Calculations with PBE in SIESTA 5.4.2 are used to find at which pressure the lattice parameter a of SrHfAl2O6 (R32) comes to 5.283 Å, within 0.003 Å. Only the settings 0, 1.5, 3 and 4.5 GPa can be used.

The first run, at 0 GPa, gives 5.313 Å. So far the value is too high. We know that pressure usually shortens the lattice parameters. The search therefore moves to 1.5 GPa and obtains 5.300 Å. A linear estimate from the last two runs puts the target near 3.5 GPa. We run at 3 GPa, the closest setting, and get 5.288 Å. We go further in the same direction, to 4.5 GPa. The result is 5.275 Å. 3 GPa and 4.5 GPa are neighbours, and the target of 5.283 Å falls between their results. Neither is within the tolerance. No setting meets the target. The nearest result is 5.288 Å, from 3 GPa. Linear interpolation puts the target at about 3.6 GPa.